Tuning the mean nearest-neighbour distance of NaInO2 (R-3m) by biaxial strain in the (0001) plane

The question is which biaxial strain in the (0001) plane brings the mean nearest-neighbour distance of NaInO2 (R-3m) to 2.3116 Å, with a tolerance of 0.0010 Å. It is answered with revPBE+D3 calculations in SIESTA. The available settings are limited to 0, +0.8, +1.6 and +2.4 %.

The initial run is at 0 %. It gives 2.3029 Å. The value so far is too low. Since stretching a crystal usually moves its atoms apart, the next setting is +1.6 %, which gives 2.3198 Å. A straight line through the last two runs reaches the target at about +0.82 %. The nearest available setting is +0.8 %, which gives 2.3114 Å. This run is within the tolerance. No further settings are tried.